Adjusting the pressure to set the lattice parameter a of CdPbS2 (P3m1)

Using PBE in VASP, we seek the pressure for which the lattice parameter a of CdPbS2 (P3m1) comes to 4.234 Å, allowing a tolerance of 0.004 Å. Only the settings 0, 0.5, 1, 1.5 and 2 GPa were available for the calculations, and any answer must be drawn from them.

The search opens with a run at 0 GPa, which gives 4.256 Å. The value so far was too high. Because pressure usually shortens the lattice parameters, the next run used 0.5 GPa, which gave 4.236 Å. The value is therefore acceptable, and the search concludes after two runs in total.